What isotropic strain puts the shortest interatomic distance of CsVO3 (cubic perovskite) at 1.970 Å? Within 0.006 Å is good enough. We try settings one by one with r2SCAN in the unnamed plane-wave code. The choices are -5.12, -0.74, 0 and +0.98 %. Those are the only settings we can run.

Let's begin at +0.98 %. We get 2.002 Å. So far the value is too high. We know that stretching the lattice lengthens the bonds. So the next setting is 0 %. It gives 1.983 Å.

Put a straight line through those two points. The target sits at roughly −0.67 %. We run −0.74 %, the nearest setting, and get 1.968 Å. That is within the tolerance. We stop here.